Screening crystals that contain antimony by band gap

Target: a band gap of 2.128 eV, within 0.080 eV. Candidates: 11 crystals that contain antimony. Each is calculated in turn with MS2 in GPAW 26.7.0. Before these calculations, each structure was relaxed with PBE.

Known mean atomic mass of the candidates:

| candidate | mean atomic mass (u) |
|---|---|
| PbSb2O6 (P-31m) | 60.75 |
| Al3GaSb4 (P-43m) | 79.71 |
| LiAg2SbI6 (P4/m) | 110.58 |
| Ga4SbAs2P (Pm) | 72.68 |
| Na2Sb2TeS3 (Cm) | 64.16 |
| AlGa2SbAs2 (I-4m2) | 73.01 |
| Ga3In3SbAs5 (Pm) | 87.50 |
| LaYScSbO6 (R3) | 49.05 |
| AlGa2SbAs2 (P3m1) | 73.01 |
| Al3SbP2 (Imm2) | 44.11 |
| In8SbAsP6 (Cm) | 81.32 |

The choice is guided by earlier results for crystals that contain antimony: where the mean atomic mass is higher, the band gap is mostly smaller. The first candidate is Al3GaSb4, with a band gap of 0.744 eV. The last result is too low. A lower mean atomic mass points to LaYScSbO6 (49.05 u), which gives 3.026 eV. By a straight line through the two latest results, the target lies near a mean atomic mass of 61.12 u. PbSb2O6, at 60.75 u, is nearest and gives 2.120 eV. This meets the target: PbSb2O6, with 2.120 eV. Total: three runs.